**Finding the pressure that gives AlGaO3 (Cm) its target density**

We want the pressure at which the density of AlGaO3 (Cm) comes to 4.882 g/cm³, give or take 0.008 g/cm³. Calculations with PBEsol in VASP should tell us. Keep in mind that the calculations can only be done at 0, 1.5, 3 and 6 GPa.

Our first run is at 0 GPa. It comes out at 4.804 g/cm³. So far the result is too low. We know that pressure raises the density, so that points to 1.5 GPa as the next setting. It gives 4.844 g/cm³. A linear estimate from the last two points puts the target near 2.9 GPa, so we run the closest setting, 3 GPa, and get 4.883 g/cm³. That result is within the tolerance, which wraps up the search after three runs.